The question was which of 10 crystals that contain iridium comes to a longitudinal speed of sound of 5.982 km/s, within 0.050 km/s. I calculated the longitudinal speed of sound one candidate at a time with MACE-MPA-0 in MACE.

I started from the known mean atomic mass of each candidate, listed in the table below.

| candidate | mean atomic mass (u) |
|---|---|
| Nb2Co5Ir (Amm2) | 84.1 |
| CoNi5Ir2Si8 (Pm) | 60.1 |
| IrMoSi (half-Heusler) | 105.4 |
| Ti2Co3Ir3 (R-3m) | 106.1 |
| Pt5IrSiGe2 (Pm) | 149.0 |
| TiTaNbIr9 (P4mm) | 171.0 |
| Ni2IrSi6 (I4/mmm) | 53.1 |
| FeNi2Ir3Si3 (P3m1) | 92.7 |
| NiIr (Imma) | 125.5 |
| TaAlIr2 (P4/mmm) | 148.1 |

Earlier results for crystals that contain iridium show that those with a higher mean atomic mass mostly have a lower longitudinal speed of sound, and I used this to guide the choice.

For TiTaNbIr9, the first one I calculated, the result was 5.724 km/s. To bring the value up, the next candidate needed a lower mean atomic mass, so I took TaAlIr2 (148.1 u), which gave 5.154 km/s. The result for TaAlIr2 moved away from the target, against the rule of thumb, so the mean atomic mass is clearly not all that counts. I carried on with the search from there. To bring the value up, the next candidate needed a lower mean atomic mass, so I took IrMoSi (105.4 u), which gave 6.001 km/s. That matches 5.982 km/s, so this crystal is the one the search was after.